**Locating the share of Sr replaced by Ba at which SrHg (CsCl type) reaches the wanted Debye temperature**

Goal: find the share of Sr replaced by Ba at which the Debye temperature of SrHg (CsCl type) reaches 149.1 K, within 1.0 K. We run PET-OMAD-S calculations in UPET. We can run the calculations only at 0, 33.3, 66.7 and 100 %.

We start at 66.7 % and get 140.0 K. Below target, direction unknown. Second run at 33.3 %: 148.9 K. That is within the tolerance. The search takes two runs in total.